Screening of crystals that contain palladium by density

The aim is to identify which of 13 crystals that contain palladium has a density of 4.039 g/cm³ within 0.400 g/cm³. Candidates are calculated one after another with PBE in the unnamed code. Known values of the mean atomic mass for the candidates are collected in the table below.

```
candidate            mean atomic mass (u)
PdSn2Se5 (P4/mmm)                    92.3
PdPtSe2 (P-3m1)                     114.9
Pd4Pt (P-3m1)                       124.2
Na4Pd (Pm-3m)                        39.7
PdSbTe (P4/nmm)                     118.6
NiPdIrWMo (I4mm)                    127.4
Al3Pd (Immm)                         46.8
NiPdIrWMo (P-3m1)                   127.4
Li3YPdIr3 (P4mm)                     99.1
Pd3Bi2Br (P4/mmm)                   136.2
Al4NiPd3 (Im-3m)                     60.7
Be3PdP3 (Pm-3m)                      32.3
PdPt2 (cubic Laves)                 165.5
```

The choice of candidates is guided by earlier results for crystals that contain palladium, in which a higher mean atomic mass mostly goes with a higher density. The calculation of Li3YPdIr3 is carried out first and gives 9.663 g/cm³. A lower mean atomic mass is sought in the next candidate because the last result lies above the target. This leads to Al3Pd, with 46.8 u, which gives 4.395 g/cm³. The target is thereby met within the tolerance, and this crystal is taken as the one looked for.